Among 12 crystals of two elements, we looked for a c-axis Drude plasma energy of 5.45 eV to within 0.20 eV, calculating one candidate at a time with PBE in VASP. The Fermi velocity of each candidate was already known from earlier calculations and is listed below.

| candidate | mean Fermi velocity (×10⁵ m/s) |
|---|---|
| PtSb (NiAs type) | 7.47 |
| In3Ag (P4/mmm) | 9.74 |
| HfN (rock salt) | 10.60 |
| Ga2Ag (R-3m) | 11.10 |
| TaAl2 (P6/mmm) | 3.94 |
| TiGa2 (P6/mmm) | 2.66 |
| PtPb (NiAs type) | 7.50 |
| CoRh (WC type) | 3.55 |
| MnAu2 (I4/mmm) | 7.88 |
| CsO2 (I4/mmm) | 0.84 |
| NiCu (I4_1/amd) | 2.01 |
| Al3Co (R-3m) | 5.20 |

Earlier results for crystals of two elements showed that those with a higher Fermi velocity mostly have a higher c-axis Drude plasma energy. This guided the choice of candidates.

The search began with TiGa2. Its c-axis Drude plasma energy was 4.60 eV. The result fell short of the target, so we went to TaAl2, whose Fermi velocity of 3.94 ×10⁵ m/s is higher. It gave 5.04 eV. The last two results, on a straight line, pointed to a Fermi velocity of about 5.13 ×10⁵ m/s. Among those left, Al3Co (5.20 ×10⁵ m/s) was nearest. Its result was 5.64 eV. The result was within the tolerance, and the search ended with this crystal.